### ZnSiN2 (R3m): share of Zn replaced by Mg required for a given volume per atom

Calculations with PBE+D3(BJ) in the unnamed plane-wave code were used to find at which share of Zn replaced by Mg the volume per atom of ZnSiN2 (R3m) came to 10.736 Å³, within 0.020 Å³. The runs were restricted to the following settings: 0, 33.3, 66.7 and 100 %.

The run at 66.7 % came first and gave 10.660 Å³.

Because the value was too low and the direction of change was not yet known, 0 % was tried next, with a result of 10.488 Å³.

A straight line through the last two runs reached the target at about 96 %. The nearest available setting, 100 %, gave 10.782 Å³.

The search ended without a matching setting. Between 66.7 % and 100 %, which were adjacent, the results bracketed 10.736 Å³ without either lying within the tolerance. The nearest value, 10.782 Å³, belonged to 100 %. A straight line through both results crossed 10.736 Å³ near 87 %.